## Finding the strain along [010] under uniaxial stress that gives GeSnO4 (Cmmm) the wanted band gap

Here we search for the strain along [010] under uniaxial stress that gives GeSnO4 (Cmmm) a band gap of 1.81 eV, within 0.02 eV. Each run is a calculation with LAK in VASP. Before these calculations, the crystal structures had been relaxed with a different method, PBEsol. Only the settings -3, -1.5, 0, +1.5 and +3 % can be used for the runs, so we have to pick from this list.

Our first run is at 0 %. It gives 2.00 eV. Too high. To see which way the value moves, we need a second run, this time at −1.5 %. It gives 2.08 eV. The linear estimate from the last two runs is about +3.6 %. The closest setting we can use is +3 %, which gives 1.82 eV. We have hit the target of 1.81 eV closely enough, so no more runs are needed. In total the search took three runs.